A screen of magnesium interstitials by defect formation energy

The task is to find, among 10 magnesium interstitials, one with a defect formation energy of 1.6 eV, to within 0.2 eV. Each candidate is calculated separately with PBE in VASP.

The following table collects the maximum shift of a host atom of the candidates from earlier calculations.

```json
[
  {"candidate": "Mg3MnTe4", "crystal structure": "P-4m2", "defect": "Mg interstitial, cell of 33 atoms", "max. shift of a host atom (Å)": 3.39},
  {"candidate": "Mg2TeS", "crystal structure": "P-4m2", "defect": "Mg interstitial, cell of 33 atoms", "max. shift of a host atom (Å)": 0.86},
  {"candidate": "MgZn2O3", "crystal structure": "P3m1", "defect": "Mg interstitial, +0.75% biaxial strain in the (0001) plane, cell of 25 atoms", "max. shift of a host atom (Å)": 2.35},
  {"candidate": "MgTe", "crystal structure": "wurtzite", "defect": "Mg interstitial, cell of 37 atoms", "max. shift of a host atom (Å)": 0.08},
  {"candidate": "CaLiMg2", "crystal structure": "P4/mmm", "defect": "Mg interstitial, cell of 33 atoms", "max. shift of a host atom (Å)": 3.07},
  {"candidate": "CaMgC4", "crystal structure": "Cm", "defect": "Mg interstitial, cell of 25 atoms", "max. shift of a host atom (Å)": 0.92},
  {"candidate": "ScAlMgO4", "crystal structure": "R3m", "defect": "Mg interstitial, +0.5% biaxial strain in the (0001) plane, cell of 29 atoms", "max. shift of a host atom (Å)": 0.44},
  {"candidate": "Mg2Zn3CdO6", "crystal structure": "P3m1", "defect": "Mg interstitial, cell of 37 atoms", "max. shift of a host atom (Å)": 2.39},
  {"candidate": "MgSiN2", "crystal structure": "Pna2_1", "defect": "Mg interstitial, cell of 33 atoms", "max. shift of a host atom (Å)": 1.57},
  {"candidate": "MgO", "crystal structure": "Pm-3n", "defect": "Mg interstitial, cell of 25 atoms", "max. shift of a host atom (Å)": 0.01}
]
```

Within magnesium interstitials, the defect formation energy has mostly been lower where the maximum shift of a host atom is larger, according to earlier results. This rule, limited to magnesium interstitials, steers the choice of candidates. The search starts with the Mg interstitial in Mg2Zn3CdO6, which gives -0.7 eV. Since the result lies below the target, we turn to a crystal with a smaller maximum shift of a host atom. This is the Mg interstitial in CaMgC4, at 0.92 Å, and it gives 1.6 eV. This is close enough to 1.6 eV, so this crystal is the answer to the search.